Which of 14 crystals that contain tellurium has a band gap of 0.29 eV, within 0.06 eV? We calculate the band gap for one candidate at a time with PBE+D3(BJ) in CP2K 2026.2. Before these calculations, all structures had been relaxed with r2SCAN.

Each candidate's mean atomic mass is already known. It is listed below.

```
candidate,structure,mean atomic mass (u)
Cs2Te3,Cmc2_1,130
MgCd2TeS2,Cc,73
MgCd2Te2S,Imm2,89
Mg2ZnCd2HgTe6,C2,109
MgCd2HgTe4,Cm,120
SiGeSn2Te8,Pmmm,113
Zn3TeSeS,P3m1,72
Mg2Cd4Te5S,Cm,97
Hg3TeSeS,P3m1,140
K2TeBr6,P4/mnc,76
MgCd2Te3,Imm2,105
Mg3TeSeS,P3m1,52
LiInTe2,I-42d,94
Cd2Hg2Te3Se,R3m,136
```

Earlier results for crystals that contain tellurium show that those with a higher mean atomic mass mostly have a smaller band gap. This guides the choice.

First candidate: Mg2Cd4Te5S. Result: 0.93 eV. Too high. We pick a candidate with a higher mean atomic mass, MgCd2HgTe4 (120 u). The result is 0.59 eV. The last two results give a linear estimate: a mean atomic mass of about 140 u. Of the candidates left, Hg3TeSeS is closest, at 140 u. It gives 0.00 eV. Linear estimate: a mean atomic mass of about 130 u. Nearest remaining candidate: Cs2Te3 (130 u). Result: 0.52 eV. A straight line through the last two results points to a mean atomic mass of about 134 u. So Cd2Hg2Te3Se, with 136 u, is next. This gives 0.00 eV. The search ends without a match. Based on the results so far and the search rule, the wanted crystal should have a mean atomic mass between 130 u and 136 u. No untried candidate has a mean atomic mass in that range. The closest result was for Cs2Te3, with 0.52 eV.